**Finding a target band gap among crystals that contain cadmium**

Candidates: 14 crystals that contain cadmium. Target: a band gap of 1.87 eV, within 0.20 eV. Method HSE06, code VASP, one candidate per run. All calculations start from structures previously relaxed with PBE. Known values of mean atomic mass for the candidates:

| candidate | structure | mean atomic mass (u) |
|---|---|---|
| CdPbTeSe | R3m | 131.55 |
| KCdCl3 | Pnma | 51.57 |
| Cd3TeSeS | Imm2 | 95.98 |
| ZnCdTeSe | Pmm2 | 96.09 |
| ZnCdO2 | P3m1 | 52.45 |
| Mg2ZnCd3Se5S | P3m1 | 73.18 |
| CdF2 | P4_2/mnm | 50.14 |
| Cd2HgTe3 | C222 | 134.70 |
| MgCd2Te3 | P3m1 | 105.32 |
| Cd2SiGeO6 | R3 | 42.15 |
| Li4ZnCd3As4 | P-43m | 60.84 |
| CdPbTeS | R3m | 119.82 |
| Cs2CdCl4 | I4/mmm | 74.29 |
| CdSnP2 | I-42d | 73.27 |

Trend from earlier results, limited to crystals that contain cadmium: higher mean atomic mass, mostly smaller band gap. Candidates are picked accordingly.

1. Run 1 is Cs2CdCl4. Its band gap is 4.48 eV.
2. To bring the value down, CdPbTeSe is taken next, with a higher mean atomic mass of 131.55 u. It gives 0.63 eV.
3. A linear estimate from the last two results gives a mean atomic mass of about 113.11 u. The closest remaining candidate is CdPbTeS (119.82 u), which yields 1.45 eV.
4. The straight line through the last two results reaches the target at a mean atomic mass of about 113.81 u, and MgCd2Te3 (105.32 u) is closest among those left. It gives 1.81 eV.

The target value 1.87 eV is met by this crystal, and the search stops.